The question is simple to state: what biaxial strain in the (0001) plane gives Al4TeSe2S (P3m1) a mean nearest-neighbour distance of 2.4858 Å, to within 0.0010 Å? Calculations with PBE+D2 in Quantum ESPRESSO 7.5 provide the answer. The settings at which I am able to carry out runs are -1.5, -0.75, 0, +0.75 and +1.5 %.

I start with a run at 0 % and obtain 2.4719 Å. My result is too low at this point. Since stretching a crystal usually moves its atoms apart, the next setting should be +1.5 %. It gives 2.4860 Å. That is close enough to the target of 2.4858 Å, and I stop after two runs. Between the runs, an interpolation places exactly 2.4858 Å at roughly +1.479 %.